The question is at which thickness of a film with (110) faces the ionisation energy of BN (zinc blende) reaches 6.57 eV, within 0.02 eV. Calculations with PBE in SIESTA provide the answer. Only the settings 3.8, 6.4, 9 and 11.5 Å can be examined, as the runs are restricted to these values.

The search begins at 3.8 Å, where the value is 6.31 eV. With the first run placed at one end of the range of settings and its result too low, the remaining candidates all lay on one side, and the following run, at 6.4 Å, gave 6.57 eV. This lies within the tolerance, and the search ended there.